At which biaxial strain in the (100) plane does the in-plane stress of SrCaFe2O6 (P4/mmm) reach -3.89 GPa, within 0.80 GPa? Calculations with PBE in VASP answer this. Sampling is restricted to -3, -1.5, +1.5 and +3 %, with nothing in between.

With +1.5 % as the starting point, the value is 3.58 GPa. The value so far is too high. Since more stretching needs more tensile stress, the next run moves to -1.5 %, which gives -3.44 GPa. This falls within the tolerance, so the search for -3.89 GPa ends with two runs.